At which biaxial strain in its plane does the minimum direct gap of MoTeSe (single layer) reach 1.300 eV, within 0.020 eV? PBEsol calculations in GPAW are used to find out. No settings other than -2.4, -1.2, 0, +1.2 and +2.4 % can be run.

Starting from 0 % gives 1.403 eV. The result is above the target. A run at −1.2 % shows which way to move, giving 1.524 eV.

A linear estimate from the last two points gives about +1.0 %. The closest setting available, +1.2 %, gives 1.286 eV. This meets the target within the tolerance, which ends the search.